Using FLEUR MaX-R8.1 with PBE, I determine at which strain along [111] under uniaxial stress the band gap of Si (diamond) is 0.40 eV, to within 0.02 eV. The geometries had been relaxed with r2SCAN before I ran these calculations. The set of settings I can compute is fixed to -3, -2, -1 and 0 %, and no other setting can be checked.

At 0 %, the first calculation yields 0.59 eV. The first run, at the extreme end of the available settings, gave a result that was too high, so only the settings on one side of it remain. I continue with -1 %, which gives 0.50 eV. A straight line through the last two runs reaches the target at about -2.1 %. The nearest available setting is -2 %, which gives 0.40 eV. With this the target is met, and I close the search after three runs.